### Selection of a crystal by minimum direct gap from crystals that contain mercury

The task was to identify which of 13 crystals that contain mercury has a minimum direct gap of 1.26 eV within 0.05 eV. The minimum direct gap was computed successively for individual candidates with GLLB-SC in GPAW 26.7.0. All structures used here were relaxed beforehand with LDA. The following table gives the known mean atomic mass of each candidate.

```
candidate    structure  mean atomic mass (u)
CdHg5Te6            C2                 156.7
Mg3Cd4HgS8          Pm                  61.2
Zn5CdHg2Te8         Pm                 116.3
ZnCdHgS3          Imm2                  79.1
Zn5CdHg2S8          Pm                  68.6
HgPbS2             R3m                 118.0
HgPbTeSe          P3m1                 153.6
Mg3Cd4HgTe8         Pm                 109.0
Mg3Cd4HgSe8         Pm                  84.7
MgHgSe2           P3m1                  95.7
Zn5HgTe6          P3m1                 107.8
MgHgSe2            R3m                  95.7
Cd5HgTe6          P3m1                 127.4
```

Earlier results establish a tendency within crystals that contain mercury: those with a higher mean atomic mass mostly have a smaller minimum direct gap. The candidates were chosen with this in mind.

We began with HgPbTeSe, for which the minimum direct gap is 0.71 eV. The value lies below the target. The next candidate, Cd5HgTe6, has a lower mean atomic mass of 127.4 u and gives 1.00 eV. Fitting a straight line to the last two points, the target corresponds to a mean atomic mass near 103.9 u. Zn5HgTe6, at 107.8 u, is the nearest candidate left and yields 1.29 eV. As this value matches the target within the tolerance, the search ends with this crystal, after three runs in total.